# Adjusting the pressure to set the density of TaVSi2 (Pmmm)

The question here is which pressure brings the density of TaVSi2 (Pmmm) to 9.5 g/cm³ within 0.1 g/cm³, and we address it with LDA in GPAW. Because the runs could be performed only at 0, 5, 10 and 20 GPa, the search for the wanted value is restricted to these settings.

At 0 GPa, the initial run gives 8.7 g/cm³. The value so far was too low. Because pressure raises the density, the next run used 10 GPa, which gave 9.1 g/cm³. A straight line through the last two runs reaches the target at about 20.0 GPa. The nearest available setting is 20 GPa, which gives 9.5 g/cm³. That is close enough to the target of 9.5 g/cm³, and the search is complete after three runs.